Here 13 point defects in crystals that contain aluminium are screened for a defect formation energy of 7.2 eV, within 0.2 eV. The defect formation energy of each candidate is computed separately with MACE-MPA-0+D3(BJ) in MACE.

Earlier calculations provide the outward shift of the neighbours of the candidates. The following table summarises them.

\begin{tabular}{lrrr}
\hline
candidate & crystal structure & defect & mean outward shift of neighbours (Å) \\
\hline
Al2O3 & C2/m & Al vacancy (4-fold site), cell of 29 atoms & 0.1 \\
ScAl2In3N6 & P3m1 & In vacancy (site 3 of 3), cell of 35 atoms & 0.1 \\
ScAlO3 & C2/m & O vacancy (4-fold site), cell of 29 atoms & 0.2 \\
Al2Ga3AsP4 & Imm2 & Al-on-P antisite (next to 3 Al and 1 Ga), cell of 30 atoms & 0.1 \\
Al2SeS & R3m & Al vacancy (site 1 of 4), cell of 31 atoms & -0.7 \\
Al2TeC & R3m & C vacancy, cell of 27 atoms & 0.1 \\
Al2GaN3 & Cm & Ga vacancy (site 1 of 2), cell of 35 atoms & 0.2 \\
AlGaS3 & R3c & S vacancy, cell of 39 atoms & -0.1 \\
Al3In2Sb3As2 & Cm & Al vacancy (site 1 of 3), cell of 29 atoms & -0.3 \\
AlIn6P7 & I-4m2 & P vacancy (site 3 of 4), cell of 27 atoms & -0.2 \\
Al5InSb6 & C222 & Al vacancy (site 2 of 3), cell of 23 atoms & -0.3 \\
AlGaCu2S4 & I-4 & Cu-on-Ga antisite, cell of 32 atoms & 0.0 \\
AlGa2N3 & P3m1 & Ga vacancy (site 1 of 2), cell of 23 atoms & 0.1 \\
\hline
\end{tabular}

For point defects in crystals that contain aluminium, earlier results link outward shift of the neighbours and defect formation energy. Those with a larger outward shift of the neighbours mostly have a higher defect formation energy. This relation guides the choice.

Beginning with the Al-on-P antisite in Al2Ga3AsP4, the calculated defect formation energy is 3.0 eV. A result that is too low calls for a larger outward shift of the neighbours. The candidate the O vacancy in ScAlO3 has 0.2 Å. It yields 7.1 eV. With this result, the target of 7.2 eV is met within the tolerance. The crystal sought has thus been found.